# The share of Sr replaced by Ba at which SrO (rock salt) attains a specified volume per atom

At which share of Sr replaced by Ba does the volume per atom of SrO (rock salt) reach 16.880 Å³, within 0.200 Å³? This is determined here through PBEsol calculations in Quantum ESPRESSO. Results can be obtained at 0, 25, 50, 75 and 100 %. Intermediate or additional settings are not available.

Starting at 75 %, the value obtained is 20.020 Å³. Since the value is too high and the direction is not yet known, 50 % is tried next. The result is 19.044 Å³. The change was in the right direction but insufficient. Continuing to 0 % yields 16.808 Å³. With this result inside the tolerance, the search stops.

Table of all runs, listed in the order of execution:

| share replaced (%) | volume per atom (Å³) |
|---|---|
| 75 | 20.020 |
| 50 | 19.044 |
| 0 | 16.808 |